The aim was to find the share of Pt replaced by Pd for which SrPt2 (cubic Laves) has a density of states near the Fermi level of 0.558 states/eV per atom, to a tolerance of 0.006 states/eV per atom. Calculations were carried out with PBEsol in SIESTA 5.4.2. Prior to these calculations, all structures were relaxed with r2SCAN. Runs are available at 0, 25, 50, 75 and 100 % and at no other settings.

An initial calculation at 25 % returned 0.540 states/eV per atom. With the value too low and only one run available, the direction was uncertain, so a second calculation was carried out at 0 %. It gave 0.557 states/eV per atom. With this value inside the tolerance, the search was concluded.